Volume per atom of TaSi4C5 (P3m1) as a function of biaxial strain in the (0001) plane

At what biaxial strain in the (0001) plane does the volume per atom of TaSi4C5 (P3m1) come to 11.79 Å³, within 0.03 Å³? Calculations with GFN1-xTB in tblite answer this. The runs are restricted to -1.5, -0.75, 0, +0.75 and +1.5 %.

The first run, at -0.75 %, gives 11.67 Å³.

The result is too low, and because stretching a crystal usually gives it more volume, the correction points toward 0 %. The run there gives 11.80 Å³.

This is within the tolerance of the target, and the search ends.